Selecting among crystals that contain cadmium by basal-plane product of resistivity and mean free path

The aim here is to find which of 12 crystals that contain cadmium has a basal-plane product of resistivity and mean free path of 26.911 ×10⁻¹⁶ Ω m² within 0.300 ×10⁻¹⁶ Ω m², calculating the basal-plane product of resistivity and mean free path with PBEsol in the unnamed plane-wave code for one candidate at a time.

The following table gathers the volume per atom of the candidates, taken from earlier calculations.

| candidate | structure | volume per atom (Å³) |
|---|---|---|
| CdIrSi3 | I4mm | 16.2 |
| CdAg2 | R-3m | 17.6 |
| LuCdGe | P6_3mc | 20.4 |
| CdPd | WC type | 16.7 |
| La2CdCu | P4/mmm | 25.7 |
| CdAu | NiAs type | 21.6 |
| CdSi2 | CdI2 type | 19.2 |
| HfCd3 | I4/mmm | 20.4 |
| LaCdGe | P6_3mc | 24.7 |
| SrCdGe | P-6m2 | 27.0 |
| Zn2CdCu | P4/mmm | 14.7 |
| NaCdSi | P4/nmm | 22.5 |

Among crystals that contain cadmium, a larger volume per atom has mostly gone along with a larger basal-plane product of resistivity and mean free path in earlier results, which served as a guide in this search.

The first candidate is CdIrSi3, whose basal-plane product of resistivity and mean free path comes out as 10.490 ×10⁻¹⁶ Ω m². To raise the value, the search moves to a larger volume per atom and takes SrCdGe (27.0 Å³), which gives 26.951 ×10⁻¹⁶ Ω m². This is the crystal that was sought, and the search ends here.